We seek a crystal among 12 crystals that contain gallium with a minimum direct gap of 3.164 eV, within 0.100 eV. The minimum direct gap is computed for one candidate at a time. The calculations use r2SCAN in the unnamed plane-wave code.

From earlier calculations we have the following mean nearest-neighbour distances.

| candidate | structure | mean nearest-neighbour distance (Å) |
|---|---|---|
| ScAl2Ga3N6 | P3m1 | 1.9333 |
| Lu3GaO6 | R3 | 2.0701 |
| LuGaIn2O6 | R3 | 2.0517 |
| Ga4P3N | P-4m2 | 2.2330 |
| Al2GaN3 | P6_3mc | 1.9010 |
| GaCuO2 | P6_3/mmc | 1.8844 |
| ScGa3O6 | R3 | 1.9404 |
| ZnGaAsS | R3m | 2.3756 |
| Sc2GaIn2N5 | C2/m | 2.2068 |
| GaCuSiSe4 | I-4 | 2.3306 |
| Al2GaInN4 | P-42m | 1.9437 |
| AlGaCu2Se4 | I-4 | 2.4117 |

We limit the rule to crystals that contain gallium. For these, earlier results show that a larger mean nearest-neighbour distance mostly means a smaller minimum direct gap. The next candidate is chosen accordingly.

1. The first candidate is Al2GaN3. Its minimum direct gap comes out as 3.755 eV.
2. This is too high. So a crystal with a larger mean nearest-neighbour distance comes next. That is LuGaIn2O6, with a mean nearest-neighbour distance of 2.0517 Å. It gives 2.889 eV.
3. Draw a straight line through the last two points. It meets the target near a mean nearest-neighbour distance of 2.0038 Å. Al2GaInN4 is closest, at 1.9437 Å, and yields 2.368 eV.
4. Al2GaInN4 breaks the rule of thumb. Its result moved away from the target. The mean nearest-neighbour distance does not settle the matter alone. We keep searching. Because the result is too low, ScAl2Ga3N6 is calculated next. Its mean nearest-neighbour distance of 1.9333 Å is smaller, and it yields 3.117 eV.

This matches the target of 3.164 eV. The crystal sought is found after four runs.